Which biaxial strain in the (0001) plane gives the target volume per atom for TaMn2 (P6_3/mmc)

I searched for the biaxial strain in the (0001) plane that gave TaMn2 (P6_3/mmc) a volume per atom of 13.07 Å³ within 0.01 Å³, calculating each setting with CHGNet 0.3.0 in the chgnet package. Runs were possible at -1.6, -0.8, 0, +0.8 and +1.6 % and at no other settings.

My first run was at 0 %. It gave 13.11 Å³. Since stretching a crystal usually gives it more volume and the current value was too high, the next run went to -0.8 %. That run gave 13.07 Å³. With that run inside the tolerance, the search was complete after two runs.